At which biaxial strain in the (0001) plane does the minimum direct gap of SnS2 (P6_3mc) reach 1.350 eV, within 0.004 eV? Calculations with LDA in ABINIT 10.8.3 answer this. The crystal structures were relaxed beforehand with r2SCAN+D3(BJ), a different method from the one used for these values. Calculations are available only at the following settings: -1, 0, +1 and +2 %.

We start at -1 % and obtain 1.365 eV. Since the first run already sat at one end of the range of settings and its value was too high, the remaining candidates all lie on one side of it. Of these, +1 % comes next, and it gives 1.350 eV. The result lies within the tolerance, so no further runs are needed.